The aim is to find, among 15 films with (100) faces, one whose ionisation energy equals 8.1 eV within 0.1 eV. Candidates are calculated one at a time with PBEsol, using Quantum ESPRESSO. Structural relaxation had been carried out with PBE before the present calculations.

The following table lists the band gap of the candidates, taken from earlier calculations.

\begin{tabular}{lrrr}
\hline
candidate & crystal structure & film & band gap (eV) \\
\hline
Pb3TeSe2(100) & Immm & 8.9 Å & 0.8 \\
MgF2(100) & rutile & 11.7 Å & 6.3 \\
RbAlF4(100) & P4/mbm & 10.4 Å & 5.9 \\
YTaO4(100) & I-4m2 & 6.0 Å & 1.7 \\
TiO2(100) & rutile & 13.9 Å & 2.2 \\
TiGeO4(100) & Cmmm & 16.2 Å & 1.2 \\
Al5AsP3N(100) & – & 8 Å, N at the surface & 1.2 \\
Al5As2P3(100) & – & 8 Å, As at the surface & 1.3 \\
HfO2(100) & P4\_2/nmc & 9.0 Å & 3.1 \\
ZnGeN2(100) & Pna2\_1 & 13.8 Å & 1.0 \\
CdSO4(100) & Pmn2\_1 & 13.2 Å & 2.7 \\
AlNO4(100) & I-4 & 9.2 Å & 2.7 \\
Nb2O5(100) & C2/m & 12.9 Å & 1.6 \\
SnPbSe2(100) & P4/nmm & 8.7 Å & 0.8 \\
SiO2(100) & I4\_1/amd & 3.5 Å & 4.9 \\
\hline
\end{tabular}

Among films with (100) faces, a larger band gap mostly goes with a higher ionisation energy, according to earlier results. The search uses this trend.

For Nb2O5(100), the first candidate, the ionisation energy comes out as 5.9 eV.

This is below the target, so a crystal with a larger band gap is next: HfO2(100), with 3.1 eV. It gives 5.1 eV.

With HfO2(100), the result departs further from the target, contrary to expectation. Factors other than the band gap therefore matter, and we continue. Since the result falls short of the target, the next candidate has a larger band gap. This is MgF2(100) (6.3 eV), which gives 9.5 eV.

Linear estimation from the last two results points to a band gap of about 5.3 eV. We take SiO2(100), whose band gap of 4.9 eV is the closest available, and obtain 8.1 eV.

This crystal meets the target, and no further candidates are examined.